Selection among crystals that contain germanium by maximum zone-centre phonon frequency without LO shift

The target is a maximum zone-centre phonon frequency without LO shift of 600.1 cm⁻¹, with a tolerance of 10.0 cm⁻¹, and the candidates are 10 crystals that contain germanium. Their maximum zone-centre phonon frequency without LO shift is calculated individually with MACE-MPA-0 in MACE. For each candidate, the table below gives the volume per atom obtained in previous calculations.

| candidate | structure | volume per atom (Å³) |
|---|---|---|
| CaGeBC | P4/nmm | 14.998 |
| CdGeP2 | I-42d | 23.202 |
| TaWSi2Ge2 | P4mm | 14.851 |
| Si3GeSn2 | F222 | 20.280 |
| Si2GeP4 | P2_1/m | 21.914 |
| Zr2HfGe2O10 | R-3m | 10.482 |
| GeBiSbTe4 | R3m | 31.313 |
| Pt6Si2Ge | P31m | 15.266 |
| Ni8Si7Ge | Pm | 12.275 |
| LaRu2Ge2 | I4/mmm | 19.302 |

Within crystals that contain germanium, those with a larger volume per atom have in earlier results mostly shown a lower maximum zone-centre phonon frequency without LO shift. The next candidate is chosen with this in mind.

TaWSi2Ge2 is calculated first and gives 304.9 cm⁻¹. Too low a result calls for a smaller volume per atom. The candidate Zr2HfGe2O10, at 10.482 Å³, gives 595.3 cm⁻¹. This is the crystal that was looked for, and the search stops here.